# Which biaxial strain in the (0001) plane gives TaCrSe2S2 (P3m1) the wanted strain normal to the plane

The task was to set the biaxial strain in the (0001) plane so that TaCrSe2S2 (P3m1) had a strain normal to the plane of -0.4 %, within 0.1 %. Calculations with rev-vdW-DF2 in VASP answered it. The answer had to come from runs at -1.5, -0.75, +0.75 and +1.5 %. Those were the only settings allowed.

The first run was at -0.75 %. It gave 0.3 %. A crystal that is stretched in a plane usually gets thinner across it. The value so far was too high, so this fixed the side to search. We ran +1.5 % and obtained -0.7 %. A linear estimate put the target at about +0.83 %. The next run used +0.75 %, the nearest setting. Result: -0.4 %. This lay within the tolerance of the target, so we stopped.